The task is to find the pressure that brings the lattice parameter a of MoS2 (R3m) to 3.1481 Å, within 0.0008 Å. Each run is a PBE+D3(BJ) calculation in GPAW. Only the settings 0, 0.5, 1, 1.5 and 2 GPa are open to us.

The search starts at 0 GPa, which gives 3.1520 Å. So far the value is too high. We know that pressure usually shortens the lattice parameters. The search therefore moves to 1 GPa. The result is 3.1441 Å. A linear estimate from the last two runs points to about 0.49 GPa. The closest setting we can use is 0.5 GPa. The result there is 3.1480 Å. That result is close enough to the target of 3.1481 Å. The search stops here.